Which of these 8 crystals of four elements reaches a formation energy of -0.4148 eV/atom? A miss of up to 0.1000 eV/atom is allowed. We compute the formation energy of one candidate after another, using PBE in VASP. Below is the mean nearest-neighbour distance for each candidate. These values come from earlier calculations.

\begin{tabular}{lrr}
\hline
candidate & structure & mean nearest-neighbour distance (Å) \\
\hline
Ca2ZrHfO6 & R3m & 2.096 \\
MgZr4ZnO10 & Amm2 & 2.037 \\
NiCuAgSn & Pmm2 & 2.686 \\
NiPd2PtSi4 & Pm & 2.395 \\
Ba2SrZr3O9 & Amm2 & 2.247 \\
Zn2FeRu3Ge2 & I4mm & 2.565 \\
HfTi2Ge3O9 & P4/mmm & 2.099 \\
Cs2KScCl6 & Fm-3m & 2.840 \\
\hline
\end{tabular}

We use a rule from earlier results for crystals of four elements. A larger mean nearest-neighbour distance usually comes with a higher formation energy. This guides the choice.

1. NiPd2PtSi4 comes first. Its formation energy is -0.5527 eV/atom.
2. Too low. The next candidate should have a larger mean nearest-neighbour distance. We take NiCuAgSn (2.686 Å), which gives 0.0274 eV/atom.
3. Too high. The next candidate should have a smaller mean nearest-neighbour distance. We take Zn2FeRu3Ge2 (2.565 Å), which gives -0.0536 eV/atom.

After three runs, the search stops without finding the crystal. The results and the guiding rule point to a mean nearest-neighbour distance between 2.395 Å and 2.565 Å. No candidate left untried lies in that interval. The nearest was NiPd2PtSi4, with -0.5527 eV/atom.